I wanted to find, among 13 crystals that contain oxygen, one with a longitudinal speed of sound of 3.25 km/s give or take 0.20 km/s. Each candidate was calculated in turn with PBEsol in VASP.

From earlier calculations I already had the volume per atom of each candidate:

| candidate | volume per atom (Å³) |
|---|---|
| Na2ZnSnO4 (C2/m) | 11.481 |
| Mg3CdO4 (Pm) | 12.902 |
| Li2TaAsO6 (R-3) | 9.639 |
| Sc2AlInO6 (R3) | 10.998 |
| Cs3TaO8 (I-42m) | 18.596 |
| Sr2TiPbO6 (Fm-3m) | 13.360 |
| NaLiTa2O6 (Fm-3m) | 12.239 |
| BaTiO3 (cubic perovskite) | 12.533 |
| Ba2TiSnO6 (Fm-3m) | 13.258 |
| Li3InCo2O6 (C2/m) | 8.914 |
| BaTaNO2 (P4mm) | 13.892 |
| Mg2Pt3O8 (R-3m) | 11.713 |
| Rb2NaTi2AgO6 (C2) | 14.996 |

For crystals that contain oxygen, earlier results show that those with a larger volume per atom mostly have a lower longitudinal speed of sound, so I used that to guide the choice.

The first candidate is BaTaNO2, and its longitudinal speed of sound comes out as 5.69 km/s. With the value too high, the next candidate is Cs3TaO8, with a larger volume per atom (18.596 Å³). It yields 2.96 km/s. That is too low. The next candidate has a smaller volume per atom. It is Rb2NaTi2AgO6, at 14.996 Å³, and it gives 4.43 km/s. Short answer: I didn't find one. Based on the results so far and the rule behind the search, the crystal should have a volume per atom between 14.996 Å³ and 18.596 Å³, and I have no untried candidate in that range. For reference, the closest was Cs3TaO8 with 2.96 km/s.